The target was a density of 5.121 g/cm³, within 0.020 g/cm³, for Ga2InAsP2 (P3m1), to be reached by choosing the pressure. The calculations were done with PBEsol in Quantum ESPRESSO 7.5. No runs were possible at settings other than 0, 2, 4 and 6 GPa.

At 0 GPa, the first result was 4.782 g/cm³. At this point the result was too low. It is known that pressure raises the density, so the search moved to 4 GPa. This gave 5.027 g/cm³. A linear estimate from the last two runs put the target at about 5.5 GPa, so the next run was at 6 GPa, the closest setting available. It gave 5.135 g/cm³. Since this lay within the tolerance, the search was complete.